This memo tracks a search over 13 crystals that contain magnesium. Target mean nearest-neighbour distance: 2.17 Å, within 0.04 Å. Runs use MACE-MPA-0 in MACE 0.3.16, one crystal at a time.

The table lists the known mean atomic mass of each candidate.

<table>
<tr><th>candidate</th><th>structure</th><th>mean atomic mass (u)</th></tr>
<tr><td>Mg3Zn2Se5</td><td>Immm</td><td>60</td></tr>
<tr><td>MgCd5Te6</td><td>Pm</td><td>113</td></tr>
<tr><td>MgTi2GeO6</td><td>R3</td><td>29</td></tr>
<tr><td>MgHgO2</td><td>P3m1</td><td>64</td></tr>
<tr><td>MgIn4HgS8</td><td>F-43m</td><td>67</td></tr>
<tr><td>LaMgBiSb</td><td>P4/nmm</td><td>123</td></tr>
<tr><td>MgSnPbSe3</td><td>P3m1</td><td>98</td></tr>
<tr><td>Ba2Ca2MgPd3O8</td><td>P4/mmm</td><td>52</td></tr>
<tr><td>MgGeAsP</td><td>P-4</td><td>51</td></tr>
<tr><td>Mg3Zn3Cd2O8</td><td>P3m1</td><td>39</td></tr>
<tr><td>MgZn5TeS5</td><td>P3m1</td><td>53</td></tr>
<tr><td>MgZn3Se2S2</td><td>P3m1</td><td>55</td></tr>
<tr><td>Mg2Co3Ni3C2</td><td>P-4m2</td><td>43</td></tr>
</table>

Earlier results on crystals that contain magnesium are used here. In that group, the mean nearest-neighbour distance is mostly larger where the mean atomic mass is higher.

The first run is on Mg3Zn2Se5. It gives 2.70 Å. The result is above target. We move to a lower mean atomic mass and pick Mg3Zn3Cd2O8 (39 u). Result: 2.01 Å. By a straight line through the last two results, the target lies near 44 u in mean atomic mass. Mg2Co3Ni3C2 is closest at 43 u. It gives 2.04 Å. Too low, so we look for a higher mean atomic mass. Ba2Ca2MgPd3O8 has 52 u. It gives 2.15 Å. The target was 2.17 Å. This crystal meets it, so the search stops.